Effective electron mass across crystals that contain silicon: locating a target value

The question is which of 12 crystals that contain silicon has an effective electron mass of 0.42 mₑ, within 0.02 mₑ. The effective electron mass is calculated with PBE in the unnamed code, one candidate at a time. Earlier calculations give the band gap of each candidate, listed in the table below.

| candidate | structure | band gap (eV) |
|---|---|---|
| Si3PbO8 | Cmmm | 1.5 |
| SiGe3O8 | P2/m | 1.9 |
| Lu2Si2O7 | C2/m | 4.7 |
| Si3Ge3N8 | Cc | 3.1 |
| Mg4SiGe3N8 | P1 | 2.6 |
| Si5GeN8 | Pm | 3.9 |
| Si3Ge2SnN8 | Cm | 1.7 |
| ZrSiO4 | F-43m | 4.9 |
| HfSi2SnO8 | Cmmm | 2.6 |
| Si5PbN8 | Pm | 1.5 |
| HfSiO4 | P-3m1 | 3.9 |
| MgSi2GeO7 | C2 | 3.7 |

Among crystals that contain silicon, a larger band gap mostly goes with a larger effective electron mass, according to earlier results. The search uses this trend to pick the next candidate.

The search opens with ZrSiO4, at 0.67 mₑ. Since the result exceeds the target, the next choice is Mg4SiGe3N8, whose band gap of 2.6 eV is smaller. It yields 0.28 mₑ. From a linear estimate, the target should correspond to a band gap of about 3.4 eV. Next is Si3Ge3N8, whose band gap of 3.1 eV is nearest to that, giving 0.37 mₑ. The last two results, taken along a straight line, suggest a band gap of roughly 3.4 eV. Among the candidates left, MgSi2GeO7 with 3.7 eV is the closest match and gives 0.43 mₑ. This crystal meets the target of 0.42 mₑ, so the search ends after four runs.